# Picking out a crystal of wanted bulk modulus from crystals that contain lanthanum

Target: a bulk modulus of 52.11 GPa, within 7.00 GPa, from a pool of 15 crystals that contain lanthanum. Each run covers one candidate, using PBEsol in VASP 6.6.1.

From earlier calculations, the formation energy of every candidate is already known:

| candidate | structure | formation energy (eV/atom) |
|---|---|---|
| SrCa4La3 | Im-3m | 0.12 |
| LaCu | Pnma | -0.14 |
| LaP | rock salt | -1.56 |
| LaNbO3 | cubic perovskite | -2.88 |
| La2O3 | P-3m1 | -3.52 |
| La4SeSO4 | C2/m | -3.21 |
| LaSi2 | I4_1/amd | -0.73 |
| LaCu2 | P6/mmm | -0.17 |
| La4PTe3 | Pm-3m | -1.55 |
| LaTiAlPbO6 | F-43m | -2.91 |
| K3LaY2Te6 | C2/m | -1.41 |
| LaSn2Pb | P4/mmm | -0.59 |
| LaY2Cu3O6 | C2/m | -2.41 |
| La2SnPbO6 | R-3 | -2.47 |
| La3InO | Pm-3m | -1.50 |

Guiding the search is a trend seen earlier in crystals that contain lanthanum, whose members with a higher formation energy mostly show a lower bulk modulus.

We start with La3InO, which gives 73.29 GPa.

With the result too high, we turn to LaSi2, which has a higher formation energy (-0.73 eV/atom). Result: 86.20 GPa.

The rule of thumb fails for LaSi2, whose result moved away from the target. Formation energy is not everything, so we keep going. With the result too high, we turn to SrCa4La3, which has a higher formation energy (0.12 eV/atom). Result: 22.52 GPa.

A straight line through the last two results puts the target at a formation energy of about -0.27 eV/atom. Of the candidates left, LaCu2 comes nearest with -0.17 eV/atom, and it gives 75.38 GPa.

A linear estimate based on the last two results gives a formation energy of about -0.04 eV/atom. Of the remaining crystals, LaCu is closest at -0.14 eV/atom, and its result is 54.62 GPa.

This crystal is the one sought, so the search ends after five runs.